Searching films with (0001) faces for a given surface energy

Among 11 films with (0001) faces I want to find one with a surface energy of 0.26 J/m², within 0.06 J/m². The surface energy is computed with PET-OMat-S in UPET 0.3.1 for one candidate after another. Earlier calculations give me the mean nearest-neighbour distance for each candidate, as follows.

\begin{tabular}{lrrr}
\hline
candidate & crystal structure & film & mean nearest-neighbour distance (Å) \\
\hline
AlGaO3(0001) & R-3 & 13.3 Å & 1.8805 \\
TaSi(0001) & P6\_3/mmc & 19.7 Å & 2.4825 \\
MnCo2(0001) & CdI2 type & 5.9 Å & 2.4109 \\
Li(0001) & hcp & 10.0 Å & 2.9612 \\
Pb(0001) & hcp & 8.9 Å & 3.4948 \\
Te(0001) & P3\_121 & 17.9 Å & 2.8739 \\
ZnSnO3(0001) & R-3 & 4.8 Å & 1.9549 \\
TiNiO3(0001) & R-3 & 18.4 Å & 1.8902 \\
AlN(0001) & P6\_3/mmc & 12.6 Å & 1.9137 \\
Ni(0001) & hcp & 4.1 Å & 2.4245 \\
Cu2Sn3(0001) & P6\_3/mmc & 18.8 Å & 2.6668 \\
\hline
\end{tabular}

Within films with (0001) faces, earlier results point to a trend: the mean nearest-neighbour distance and the surface energy mostly move in opposite directions. I choose the next candidate with this in mind. Starting with TaSi(0001), I get 1.36 J/m². Too high, then. I move to Pb(0001), whose mean nearest-neighbour distance is larger at 3.4948 Å, and get 0.27 J/m². The result for Pb(0001) is 0.27 J/m², which meets the target of 0.26 J/m² after two runs.